Here the task is to find the biaxial strain in the (001) plane that brings the static permittivity of SiO2 (rutile) to 12.26, with a tolerance of 0.10. The runs are done with PBE in VASP 6.6.1. My calculations are limited to the following settings: -1.5, -0.75, 0, +0.75 and +1.5 %.

To start, I take 0 % and get 11.54. Too low, then. I do not yet know which way to move, so I try −0.75 %, which gives 11.00. If the value changed linearly, the target would be reached at about +1.00 %. The closest available setting is +0.75 %. It gives 12.26. The result lies within the tolerance of the target, so I am done after three runs.